For MoS3 (Pnma), the question is what biaxial strain in the (001) plane gives an effective electron mass of 1.33 mₑ, within 0.01 mₑ. Runs at different settings were calculated in VASP 6.6.1 with r2SCAN+rVV10. It should be kept in mind that runs are possible only at -1.2, 0, +1.2 and +2.4 %.

The search starts at -1.2 %, where the result is 1.18 mₑ. Since the first result was too low and it came from the setting at the very end of the range, the search had to move in the only direction left. This led to +1.2 %, which gave 1.27 mₑ.

From the last two runs, a straight line would reach the target near +2.8 %. Since the nearest available setting is +2.4 %, the next run uses it and gives 1.33 mₑ. This value is within the tolerance, so +2.4 % is the answer, with 1.33 mₑ. In total, three runs were needed.